Finding the strain along [111] under uniaxial stress at which Ge (diamond) reaches a target transverse strain

At which strain along [111] under uniaxial stress does the transverse strain of Ge (diamond) come to −0.38 %, within 0.04 %? This was determined from PBEsol calculations in Quantum ESPRESSO 7.5. Only the settings -2.4, -1.2, +1.2 and +2.4 % are accessible in the present set of runs.

Starting from +1.2 %, we obtain −0.19 %. At this stage the result was too high. It is known that a crystal that is stretched in one direction usually shrinks across it, so +2.4 % was chosen next, giving −0.37 %. No further settings were tried, as this value falls within the tolerance. The search thus required two runs.